We want an ionisation energy of 5.752 eV for GaP (zinc blende), within 0.005 eV. The setting to change is the thickness of a film with (110) faces. All runs are HSE06@PBE calculations in GPAW. The crystal structures were relaxed beforehand with PBEsol. The available settings are 3.9, 7.7, 11.6 and 15.4 Å. Runs at any other setting are not possible.

The first setting is 3.9 Å. It gives 6.032 eV. We started at an extreme setting. The value there is too high. This leaves settings on one side only. Next comes 7.7 Å, with a result of 5.799 eV. Still not there. We continue in the same direction to 11.6 Å, which gives 5.749 eV. This is close enough to 5.752 eV. The search ends after three runs.